The biaxial strain in the (0001) plane at which the volume per atom of Si2Ge2SnC (P3m1) reaches 19.99 Å³, within 0.06 Å³, is sought here by calculations with PBEsol in the unnamed plane-wave code. The settings considered here are restricted to -2, -1, 0, +1 and +2 %.

Starting at -2 %, the calculation gives 18.73 Å³.

It is known that stretching a crystal usually gives it more volume. With the current value too low, the calculation was therefore repeated at -1 %, which yielded 19.04 Å³.

From a straight line through the two most recent results, the target is expected at about +2.1 %. The run is made at +2 %, the nearest available setting, and gives 20.00 Å³.

The target is thus reached within the tolerance, and the search was completed after three runs.